Finding the pressure that gives CdSe (wurtzite) the wanted lattice parameter a

We want to know at what pressure the lattice parameter a of CdSe (wurtzite) comes to 4.210 Å, give or take 0.006 Å. To find out, we run LDA in Quantum ESPRESSO 7.5. The available settings are 0, 2, 4 and 6 GPa. Nothing in between can be computed.

We start at 0 GPa and get 4.253 Å. We know that pressure usually shortens the lattice parameters. With the current value too high, that points towards 4 GPa, and the run there gives 4.167 Å. A linear estimate from the last two runs points to about 2.0 GPa. We take 2 GPa, the closest available setting, and get 4.207 Å. The result lies within the tolerance, which completes the search.